## TiAl (P4/mmm): the pressure needed for a wanted volume per atom

The aim is to find the pressure at which TiAl (P4/mmm) has a volume per atom of 15.152 Å³, to within 0.090 Å³. I use LDA in CP2K 2026.2. I can run calculations only at the following settings: 0, 5, 10, 15 and 20 GPa.

Starting at 10 GPa, I get 14.196 Å³.

So far the result is too low. Because pressure lowers the volume per atom, the next run used 0 GPa. It gives 15.204 Å³.

The value is close enough to 15.152 Å³, so I end the search after two runs.

An interpolation between the runs places exactly 15.152 Å³ near 0.52 GPa.